My aim is a crystal among 15 crystals of space group P4/mmm with a maximum zone-centre phonon frequency without LO shift of 596.27 cm⁻¹, give or take 20.00 cm⁻¹. I run MACE-MPA-0 calculations in MACE for one candidate after another. The mean atomic mass of each candidate is already known and is listed below.

```
candidate    mean atomic mass (u)
Ba2ScBiO6                      62
Sc8Te3SO8                      45
Ba4Zr5PbO15                    58
TaAlW4Mo2                     142
Ti4NiCu5                       57
ScInN2                         47
CoNi6Pd                        65
Nb3GeO8                        40
Sr2GaSbO6                      46
Mg4PbSb2P2                     68
TiNbAsC                        57
LiInPt2                       128
Y2TiNiO6                       38
Li2PbAsN                       62
InNi6As                        68
```

To choose the next candidate, I relied on earlier results for crystals of space group P4/mmm: in these, a higher mean atomic mass mostly comes with a lower maximum zone-centre phonon frequency without LO shift.

First I calculated TiNbAsC, and the maximum zone-centre phonon frequency without LO shift is 358.92 cm⁻¹. The value is too low. So the next pick is Y2TiNiO6, whose mean atomic mass is lower, at 38 u. It gives 738.33 cm⁻¹. From a linear estimate over the last two runs, the mean atomic mass should be about 45 u. The closest remaining candidate is Sc8Te3SO8 at 45 u, which gives 542.63 cm⁻¹. The value is below the target. I therefore chose Nb3GeO8, with its lower mean atomic mass of 40 u, and got 585.43 cm⁻¹. With this result, I have found the crystal I was looking for, after four runs.